Calculations with PET-OMat-S in UPET are used to find the biaxial strain in the (0001) plane for which Si5Ge2Sn (P3m1) attains an in-plane stress of -1.21 GPa, to within 0.20 GPa. The settings considered here are restricted to -1.6, -0.8, +0.8 and +1.6 %.

The first run, at +1.6 %, yields 2.34 GPa. It is known that more stretching needs more tensile stress. With the current value too high, the calculation was therefore repeated at -0.8 %, which yielded -1.28 GPa. With this value, the target of -1.21 GPa is met within the tolerance, so the search was ended after two runs. An exact value of -1.21 GPa would correspond, by interpolation between the runs, to roughly -0.754 %.